We looked for the biaxial strain in the (001) plane at which the density of CoNi2PdSi4 (Pm) comes to 6.816 g/cm³, allowing a tolerance of 0.020 g/cm³. Each run used PBEsol in Quantum ESPRESSO. Bear in mind that we can only look at -3, -1.5, 0, +1.5 and +3 %, since those are the settings for which runs can be done here.

The first run, at 0 %, gives 6.622 g/cm³. The value so far is too low. Since stretching a crystal usually lowers its density, the next setting to try is -3 %, which gives 6.829 g/cm³. The search is finished: the result lies within the tolerance, reached in two runs.